# Finding the strain along [1-100] under uniaxial stress that gives Al3SbAs2 (P3m1) a chosen uniaxial stress

At what strain along [1-100] under uniaxial stress is the uniaxial stress of Al3SbAs2 (P3m1) equal to -0.7 GPa, within 0.1 GPa? PBEsol calculations in VASP 6.6.1 give the answer. The search is limited to -1.5, -0.75, +0.75 and +1.5 %, as runs at other settings are not possible.

At +0.75 % the result is 0.7 GPa. The value so far is too high. Since more stretching needs more tensile stress, the next setting is -1.5 %. It gives -1.4 GPa. A straight line through the last two runs reaches the target at about -0.75 %. The nearest available setting is -0.75 %, which gives -0.7 GPa. This is within the tolerance of the target, so the search ends.